A search through crystals that contain selenium for a given elastic constant C12

Calculations with SCAN in VASP 6.6.1, one candidate at a time, are used to find which of 8 crystals that contain selenium has an elastic constant C12 of 32 GPa, allowing 2 GPa.

The table below gathers the mean nearest-neighbour distance of each candidate, taken from earlier calculations.

| candidate | structure | mean nearest-neighbour distance (Å) |
|---|---|---|
| Ba3SeS2 | P-6m2 | 3.221 |
| InSe | rock salt | 2.929 |
| SnPb3Te3Se | P4/mmm | 3.135 |
| HgSe | zinc blende | 2.664 |
| ZnSe | zinc blende | 2.443 |
| SnSe | rock salt | 3.001 |
| PbSe | rock salt | 3.075 |
| CdSe | wurtzite | 2.649 |

Past results for crystals that contain selenium suggest that a larger mean nearest-neighbour distance mostly comes with a lower elastic constant C12. The search leans on that tendency when picking candidates. The search starts with CdSe, which gives 209 GPa. Being too high, the result points towards a larger mean nearest-neighbour distance, so Ba3SeS2 is tried next. Its mean nearest-neighbour distance is 3.221 Å, and it yields 32 GPa. This is within the tolerance of the target value, so this crystal is the answer.